Using VASP 6.6.1 with PBEsol, a series of runs is made to locate the thickness of a film with (001) faces at which the mean nearest-neighbour distance of LiMgN (Pnma) matches 2.03 Å to within 0.01 Å. Only the settings 5, 7.5, 10 and 12.5 Å are available for these runs.

A first calculation at 10 Å returns 2.01 Å.

This is below the target, and a single run does not show which way to move, so a second run is made at 12.5 Å. It gives 2.03 Å.

This falls within tolerance, so the search is complete after two runs.